Among 10 crystals that contain yttrium, the one with an effective hole mass of 0.39 mₑ, within 0.03 mₑ, is sought. The effective hole mass is calculated for one candidate at a time with LDA in FLEUR MaX-R8.1. The geometries were not relaxed in these calculations but had been optimized earlier with PBE.

The following table lists the band gap of the candidates as determined in earlier calculations.

| candidate | structure | band gap (eV) |
|---|---|---|
| LuYO3 | R-3c | 3.0 |
| Y2GaInN4 | I-4m2 | 1.4 |
| LuYAl2O6 | P-3m1 | 3.4 |
| YSc2AlN4 | Cccm | 0.3 |
| YGa2N3 | P-3m1 | 1.0 |
| Y2ScInN4 | I-4m2 | 0.7 |
| LiYSeO | P3m1 | 1.3 |
| YScInN3 | I4mm | 0.6 |
| YNbO4 | P-4m2 | 1.6 |
| LiYSO | P3m1 | 2.0 |

Candidates were chosen with reference to earlier results for crystals that contain yttrium, which show that a larger band gap mostly goes with a larger effective hole mass.

A first calculation is performed for YGa2N3 and yields an effective hole mass of 0.70 mₑ. A crystal with a smaller band gap is required because the result lies above the target. YSc2AlN4, with a band gap of 0.3 eV, is calculated next and gives 0.33 mₑ. Based on a straight line through the last two values, the target lies at a band gap of approximately 0.4 eV. The closest candidate not yet calculated is YScInN3, at 0.6 eV, and its result is 0.37 mₑ. This is within the tolerance of the target, 0.39 mₑ, and this crystal is therefore identified as the one sought. The search ended after three runs.